Magnetocrystalline anisotropy energy of MnNi (CsCl type) as a function of biaxial strain in the (001) plane

The aim is to find the biaxial strain in the (001) plane at which MnNi (CsCl type) has a magnetocrystalline anisotropy energy of 0.0326 meV/atom, within 0.0020 meV/atom. The magnetocrystalline anisotropy energy is calculated with LDA in the unnamed plane-wave code. Calculations are available only at -0.5, 0, +0.5 and +1 %.

The search begins at 0 %, with a result of 0.0000 meV/atom. The value is below the target. Since a single run gives no direction, a second run follows at +1 %, with 0.0316 meV/atom. The target is reached at +1 %, where the value is 0.0316 meV/atom. In total, two runs were made.